### A search over crystals that contain silicon for a chosen estimated Vickers hardness

We search 12 crystals that contain silicon for an estimated Vickers hardness of 8.7 GPa, allowing a deviation of 0.4 GPa. The calculations, one candidate at a time, use PBEsol in the unnamed code.

Before starting, we gather the volume per atom of each candidate from earlier calculations in the following table.

```
candidate	structure	volume per atom (Å³)
Si5Sn7	C2	28.0
SiGe6Sn5	P31m	27.1
Si6SnC	Pm	18.8
Si4GeC5	I-4m2	10.6
SiC	I-4m2	10.5
Si7Sn	Pm	21.5
SiSn	wurtzite	26.9
Si8SnC3	Cm	15.5
Si14SnC	P-42m	19.2
Si5Sn	P3m1	22.2
Si2SnN4	Pm	12.0
Si2GeN4	P2_1/m	11.1
```

Among crystals that contain silicon, earlier results show that the estimated Vickers hardness is mostly lower when the volume per atom is larger, which gives us a sensible order in which to test the candidates.

We begin the search with Si5Sn7, obtaining an estimated Vickers hardness of 5.2 GPa.

That falls short of the target, so we move to Si5Sn, which has a smaller volume per atom of 22.2 Å³. The calculation gives 6.9 GPa.

A straight line through the last two results puts the target at a volume per atom of about 16.1 Å³. Nearest remaining: Si8SnC3 (15.5 Å³), which gives 13.0 GPa.

A straight line through the last two results puts the target at a volume per atom of about 20.2 Å³. Of the candidates left, Si14SnC is closest, at 19.2 Å³. It gives 8.6 GPa.

This matches the target of 8.7 GPa, so the search stops after four runs.